The target is a Debye temperature of 270.5 K ± 0.4 K for SnAs (rock salt). The pressure is varied and each setting is evaluated with PBEsol in VASP. Calculations are available only at the following settings: 0, 1, 2, 3 and 4 GPa.

At 0 GPa, the initial calculation yields 265.6 K.
An extreme setting was tried first. Its result was too low, which leaves only the settings on one side of it. Of these, 1 GPa is run next and gives 268.1 K.
A straight line through the last two runs reaches the target at about 2.0 GPa. The nearest available setting, 2 GPa, gives 270.4 K.
This meets the target of 270.5 K within tolerance, and the search stops.